The question here is simple: which share of Cl replaced by Br gives HfTiN2Cl2 (P2_1/m) a lattice parameter b of 3.420 Å, to within 0.004 Å? We answer it step by step with PBE+D3(BJ) calculations in VASP 6.6.1. Runs are possible at 0, 25, 50, 75 and 100 %, and at no other settings in between or beyond these.

Starting at 0 %, we obtain 3.374 Å.

Our first run sat at one end of the range of settings, and the value it gave was too low. The only way forward is towards the other end, so we try 50 % next and obtain 3.417 Å. That is close enough to the target of 3.420 Å, and we can stop.